### Screening crystals that contain phosphorus by volume per atom

Which of 13 crystals that contain phosphorus has a volume per atom of 23.3 Å³, within 0.5 Å³? The volume per atom is calculated with optB88-vdW in CP2K 2026.2, one candidate at a time. The mean atomic mass of each candidate, known beforehand, is listed here.

```
candidate      structure  mean atomic mass (u)
Al3Ga2InP6          P3m1                 43.42
Ag3P           ReO3 type                 88.65
GaIn5As5P           P3m1                 87.45
Ga4As3P            P-43m                 66.83
V6As5P             P-62m                 59.27
GaAlP2             P-4m2                 39.66
AlBP2               C2/m                 24.93
Ga4P3N             P-43m                 48.23
AlP          zinc blende                 28.98
AlGaIn2P4             Pm                 56.28
BP             rock salt                 20.89
Al5GaInAs6P           Cm                 57.14
PdP2                Pa-3                 56.12
```

Among crystals that contain phosphorus, a higher mean atomic mass has mostly gone with a larger volume per atom in earlier results, and the search uses this as a guide. We start with Al5GaInAs6P: 23.9 Å³. Above target, so the search moves to PdP2, with a lower mean atomic mass (56.12 u), and obtains 16.3 Å³. Since the value is below the target, the next candidate has a higher mean atomic mass: AlGaIn2P4 at 56.28 u, giving 23.6 Å³. The search therefore ends: this is the crystal sought.